Selection of a crystal with a given formation energy from crystals of space group I-42m

Among 9 crystals of space group I-42m, one with a formation energy of -0.4578 eV/atom ± 0.0400 eV/atom is to be found. PBE calculations in SIESTA are made for one candidate at a time.

From earlier calculations, the following values of mean nearest-neighbour distance are available for the candidates:

| candidate | mean nearest-neighbour distance (Å) |
|---|---|
| Ga4As3P | 2.448 |
| In4As3P | 2.640 |
| ZnAg2SnS4 | 2.457 |
| ZnIn2Se4 | 2.567 |
| BaCaZr2O6 | 2.217 |
| AlGa3P4 | 2.394 |
| Cu2GeO4 | 1.861 |
| Cu2ZnSnS4 | 2.346 |
| SrRu2PbO6 | 2.126 |

For crystals of space group I-42m, earlier results indicate that the formation energy is mostly higher when the mean nearest-neighbour distance is larger. This trend was applied when selecting candidates.

Cu2ZnSnS4 is calculated first, and its formation energy comes out as -0.5087 eV/atom. Since the value is too low, a larger mean nearest-neighbour distance is looked for. AlGa3P4 (2.394 Å) is chosen and gives -0.4737 eV/atom. The target of -0.4578 eV/atom is met within the tolerance, so this crystal is the one that was looked for.